### Finding the biaxial strain in the (001) plane that gives ZrHfSiGe (Pm) the wanted in-plane stress

I need the biaxial strain in the (001) plane at which ZrHfSiGe (Pm) has an in-plane stress of 2.559 GPa, with a tolerance of 0.500 GPa. To find it I ran PBEsol calculations in Quantum ESPRESSO 7.5 at several settings. The settings open to me are -2, -1, +1 and +2 %. Nothing in between can be run.

Starting point: +2 %, with a result of 4.779 GPa.

Status: the value is too high. From physics, more stretching needs more tensile stress. I therefore ran −1 % next, which returned −2.544 GPa.

A straight line through the last two runs reaches the target at about +1.1 %. The nearest available setting is +1 %, which gives 2.491 GPa.

This value is acceptable, and I stopped the search.